In this example we had 9 crystals of space group Pmmn and wanted to find one with a density of states near the Fermi level of 0.224 states/eV per atom, within 0.007 states/eV per atom. We calculated the density of states near the Fermi level with r2SCAN+rVV10 in VASP, one candidate at a time. All structures had been relaxed with PBEsol before we ran the calculations described here.

Before starting, we collected the known mean atomic mass of each candidate in a table.

| candidate | mean atomic mass (u) |
|---|---|
| InAu2Sb | 157.6 |
| PdSi | 67.3 |
| ZrTiSi2 | 48.8 |
| NbNi3 | 67.2 |
| OsB2 | 70.6 |
| Cu3Sn | 77.3 |
| Nb2CN | 53.0 |
| Ag3Sn | 110.6 |
| ZrTiN2 | 41.8 |

We used a trend seen in earlier results for crystals of space group Pmmn: those with a higher mean atomic mass mostly had a lower density of states near the Fermi level. This guided which candidate we picked.

As the first candidate we took OsB2. The result was 0.186 states/eV per atom. We were below the target. Following the rule of thumb, we tried Nb2CN, whose mean atomic mass of 53.0 u is lower. The result was 0.396 states/eV per atom. The last two results defined a straight line, which met the target at a mean atomic mass of about 67.4 u. We chose PdSi (67.3 u) as the closest match and obtained 0.228 states/eV per atom. This was the crystal we had been looking for, so the search stopped here.